Which of 11 crystals that contain cadmium has an effective electron mass of 0.213 mₑ, within 0.010 mₑ? The effective electron mass is calculated with r2SCAN in VASP, one candidate at a time. Before these calculations, all structures had been relaxed with PBEsol.

Earlier calculations provide the minimum direct gap of all candidates. They are listed here.

```
candidate   structure  minimum direct gap (eV)
Cd4Te2SeS          Pm                     0.61
Zn2In2CdO6        R3m                     0.71
BaCdSbF        P4/nmm                     0.55
BaCdAsF        P4/nmm                     1.30
MgCdTe2         P-4m2                     2.07
CdPbTeS          P3m1                     1.44
CaCdO2          P-4m2                     2.07
Al2CdS4        spinel                     3.02
Li2CdGeO4        C2/m                     2.78
Zn3CdTe4         P3m1                     1.52
CaMg2CdS4          Cm                     3.19
```

Earlier results for crystals that contain cadmium show that those with a larger minimum direct gap mostly have a larger effective electron mass. This trend guided the choice of candidates. The search starts with Al2CdS4, which gives 0.428 mₑ. Too high, so the search moves to a smaller minimum direct gap. BaCdAsF, with 1.30 eV, gives 0.256 mₑ. The last two results, joined by a straight line, point to a minimum direct gap of about 0.87 eV. Zn2In2CdO6, at 0.71 eV, is the closest left and gives 0.163 mₑ. Over three runs, no crystal with the wanted minimum direct gap was found. The rule guiding the search, together with the results, puts this value between 0.71 eV and 1.30 eV. None of the untried candidates lies in that interval. BaCdAsF came closest, at 0.256 mₑ.